The question here is which number of layers gives SnO (P4/nmm) an ionisation energy of 4.28 eV, within 0.03 eV. We calculate the ionisation energy with PBE+D3(BJ), using GPAW 26.7.0. Our runs are limited to the settings 1, 2, 3 and 4 layers.

The search starts at 4 layers, where the result is 4.19 eV. I start at one end of the range, and the result falls short. This leaves settings on one side only. With 3 layers, the value becomes 4.27 eV. The result falls within the tolerance, so no further run is needed.